Finding the pressure that gives TiS2 (I-42d) the volume per atom we want

We want the pressure at which the volume per atom of TiS2 (I-42d) reaches 23.4 Å³, within 0.1 Å³, and we find it with PBEsol calculations in Quantum ESPRESSO. We can only run calculations at 0, 0.5, 1 and 1.5 GPa, so those are the settings we have to work with.

We start at 0 GPa and get 24.2 Å³.
Right now we are too high. Here the physics helps: pressure lowers the volume per atom. That points us to 0.5 GPa, which gives 23.4 Å³.
Close enough: the result sits within the tolerance, so the search ends here.